Using GPAW with r2SCAN+D3(BJ), we calculate the density of 11 crystals of space group P-3m1 one at a time, until one reaches 3.02 g/cm³ within 0.20 g/cm³.

For every candidate the mean atomic mass is known in advance, as listed below.

```
candidate  mean atomic mass (u)
TaSnSe4                     103
Al2CdSnO6                    38
ZrSnSe4                      88
TaPtSe4                     115
Pt2TeSe3                    126
TiP2O6F2                     22
Sb4SeS                      100
WSeS                         98
ZnCd2Cl6                     56
TiSnSe4                      80
In2TeSe                     109
```

Among crystals of space group P-3m1, a higher mean atomic mass has mostly gone together with a higher density in earlier results. This helps us decide which candidate to try next.

The calculation for TaSnSe4 comes first and gives 7.08 g/cm³. We are above the target, and a crystal with a lower mean atomic mass comes next: Al2CdSnO6, at 38 u. Its result is 5.48 g/cm³. That lies above the target, so we look for a lower mean atomic mass. The choice is TiP2O6F2, whose mean atomic mass is 22 u, and the result is 2.97 g/cm³. Since this falls within the tolerance, this crystal is the answer, found after three runs.